Finding the biaxial strain in the (001) plane that gives Pb8SeS7 (P2/m) the wanted mean nearest-neighbour distance

We looked for the biaxial strain in the (001) plane at which the mean nearest-neighbour distance of Pb8SeS7 (P2/m) comes to 2.947 Å, give or take 0.001 Å. All runs were done with PBEsol in VASP 6.6.1. We only have calculations at -1.5, -0.75, 0, +0.75 and +1.5 %, so those are the settings to choose from.

We start at 0 %, which gives 2.954 Å. The value so far is too high. Since stretching a crystal usually moves its atoms apart, the next setting to try is -0.75 %, which gives 2.947 Å. This lands within the tolerance around the target of 2.947 Å, so no further runs are needed.